Using PBE in VASP 6.6.1, we work through 11 lead-doped crystals, one at a time, in search of a change in volume per atom of 2.658 % within 0.100 %.

For each candidate, the distance to the site's neighbours is already known from earlier calculations:

| candidate | crystal structure | defect | mean distance to neighbours (Å) |
|---|---|---|---|
| Ga2SbAs | P-4m2 | Pb-doped, cell of 32 atoms | 2.8550 |
| GaAs | zinc blende | Pb-doped, cell of 32 atoms | 2.7612 |
| TaNbCN | P3m1 | Pb-doped, cell of 36 atoms | 2.4485 |
| HfTi2CN2 | I4/mmm | Pb-doped, cell of 30 atoms | 2.4128 |
| AlGaBiSb | P3m1 | Pb-doped, +0.75% biaxial strain in the (0001) plane, cell of 36 atoms | 2.9979 |
| Al2GaInP4 | Pm | Pb-doped, cell of 32 atoms | 2.6514 |
| Al2GaN3 | Pmmm | Pb-doped, cell of 48 atoms | 2.2879 |
| Fe2BiSbO6 | R3 | Pb-doped, cell of 40 atoms | 2.3405 |
| Sc2AlInN4 | C2/m | Pb-doped, cell of 32 atoms | 2.4133 |
| VBi2AsO8 | I-4 | Pb-doped, cell of 24 atoms | 2.5026 |
| ZnGa2Te4 | I-4 | Pb-doped, cell of 35 atoms | 3.0095 |

Among lead-doped crystals, a larger distance to the site's neighbours mostly goes with a smaller change in volume per atom, according to earlier results. The search uses this to pick the next candidate.

The first candidate is Pb-doped GaAs, and its change in volume per atom comes out as 3.182 %. This is too high, so we turn to a crystal with a larger distance to the site's neighbours: Pb-doped Ga2SbAs, with 2.8550 Å, which gives 2.747 %. With this value within the tolerance, the search has found its crystal after two runs.